Among 13 crystals that contain arsenic, we seek one whose net spin moment per atom equals 0.54 μB within 0.08 μB. The net spin moment per atom is computed with r2SCAN in VASP 6.6.1, for a single candidate per run. The table below lists the mean nearest-neighbour distance of each candidate, known from earlier calculations.

| candidate | structure | mean nearest-neighbour distance (Å) |
|---|---|---|
| TmAs | rock salt | 2.8916 |
| SrVAs2 | P2_1/c | 2.5568 |
| Fe3As | Cu3Au type | 2.6206 |
| BaCo2As2 | I4/mmm | 2.5289 |
| Mn3PtAs | P-4m2 | 2.5042 |
| Co2As2O7 | C2/m | 1.7701 |
| MnPtAs | half-Heusler | 2.5952 |
| DyAs | rock salt | 2.9136 |
| Fe4AsC2Cl | P-6m2 | 2.1313 |
| Cu2As2O7 | C2/m | 1.7288 |
| MnRhAs | P-62m | 2.5332 |
| Cr3NiAs4 | P-3m1 | 2.5211 |
| SrCo2As2 | I4/mmm | 2.5031 |

The choice is guided by earlier results for crystals that contain arsenic. In those, crystals with a larger mean nearest-neighbour distance mostly show a larger net spin moment per atom. We start with MnPtAs and obtain a net spin moment per atom of 1.37 μB. The result is above the target. We therefore choose a candidate with a smaller mean nearest-neighbour distance, namely Fe4AsC2Cl (2.1313 Å), and obtain 0.87 μB. From a linear estimate through the two most recent results, the target should lie at a mean nearest-neighbour distance of about 1.8251 Å. The next candidate is Co2As2O7, with 1.7701 Å, and it gives 0.55 μB. That meets the target of 0.54 μB, so the search stops with this crystal.